LiPF6 (R-3): steering its density with the biaxial strain in the (0001) plane

At which biaxial strain in the (0001) plane does the density of LiPF6 (R-3) reach 2.756 g/cm³, to within 0.009 g/cm³? Calculations with PET-OMAD-S in UPET answer the question. The available runs cover 0, +1, +2 and +3 % and nothing in between.

A first run at 0 % returns 2.779 g/cm³. It is known that stretching a crystal usually lowers its density. With the current value too high, the search moves to +2 % and obtains 2.691 g/cm³.

Between 0 % and +2 % the value should pass the target, so +1 % is the next choice. The result is 2.734 g/cm³. No setting reaches the target of 2.756 g/cm³. It lies between the results for the neighbouring settings 0 % and +1 %, but neither is within the tolerance. The closer of the two is +1 %, with 2.734 g/cm³, and a straight line between the two results meets the target at about +0.5 %.

Here are all the runs from this search, in the order they were carried out.

\begin{tabular}{lr}
\hline
strain (\%) & density (g/cm³) \\
\hline
0 & 2.779 \\
2 & 2.691 \\
1 & 2.734 \\
\hline
\end{tabular}